**Adjusting biaxial strain in the (0001) plane to set the minimum optical phonon frequency of AlF3 (R-3c)**

The question was at which biaxial strain in the (0001) plane the minimum optical phonon frequency of AlF3 (R-3c) reached 114.69 cm⁻¹, within 5.00 cm⁻¹. It was answered with PBEsol calculations in VASP. Runs were available for -3, -1.5, 0, +1.5 and +3 %, and only for these.

At 0 %, the starting point, the result was 97.41 cm⁻¹. The value was below the target. With one run only the direction was unknown, so +1.5 % was tried next, giving 71.88 cm⁻¹. A linear estimate from the last two runs put the target at about −1.0 %. The run was made at −1.5 %, the closest setting available, and gave 117.99 cm⁻¹. Since this met the target within the tolerance, the search was complete after three runs.